To find the pressure that brings the volume per atom of Al3Ga2P5 (I-4m2) to 19.79 Å³ within 0.07 Å³, a series of PBE calculations was run in VASP 6.6.1. Calculations are, however, available only at 0, 1.5, 3, 4.5 and 6 GPa, so the answer must be drawn from these settings alone.

At 1.5 GPa, the calculation yields 20.49 Å³. It is known that pressure lowers the volume per atom. As the result obtained so far is too high, the search moves accordingly to 3 GPa, where the value is 20.15 Å³. A linear estimate from the last two points places the target near 4.6 GPa, so the next run is at 4.5 GPa, the closest setting available. It gives 19.84 Å³. With the target met to within the tolerance, nothing further is required.